Using rev-vdW-DF2 in VASP 6.6.1, we search for the pressure at which the lattice parameter b of ReMo3Te4S4 (Pm) comes to 3.286 Å, allowing a deviation of 0.001 Å. The calculations cover only the settings 0, 0.5, 1 and 2 GPa.

At 0 GPa, the starting point, the calculation yields 3.288 Å. So far the value is too high. Given that pressure usually shortens the lattice parameters, the search turns to 1 GPa, where the calculation yields 3.278 Å. The results at 0 GPa and 1 GPa bracket the target. We therefore calculate at 0.5 GPa, between them, and find 3.283 Å. No available setting meets the target of 3.286 Å. It lies between the results for the neighbouring settings 0 GPa and 0.5 GPa, but both miss the tolerance. The search reports 0 GPa as the closest, with 3.288 Å, and a linear interpolation places the target at about 0.20 GPa.